## Which of the crystals of space group F-43m that contain silicon reaches a target density

The aim is to find, among 10 crystals of space group F-43m that contain silicon, a crystal with a density of 7.63 g/cm³ within 0.20 g/cm³. Candidates are calculated one after another with PBE in VASP.

For every candidate, the mean atomic mass is known in advance and given below.

```
candidate  mean atomic mass (u)
Si5O                       26.1
PtSi4Ge                    63.3
ZrPdSi4                    51.7
RuSi4                      42.7
SiP5                       30.5
NbSiO4                     30.8
PtSiGe4                    85.6
MoSi5                      39.4
TaSi2                      79.0
WSi5                       54.0
```

Within crystals of space group F-43m that contain silicon, those with a higher mean atomic mass have mostly shown a higher density in earlier results, and this guides the search.

1. Calculating WSi5 first gives a density of 6.39 g/cm³.
2. Too low. A higher mean atomic mass should help, so TaSi2 (79.0 u) comes next and yields 7.61 g/cm³.

With this result, the search has found its crystal after two runs.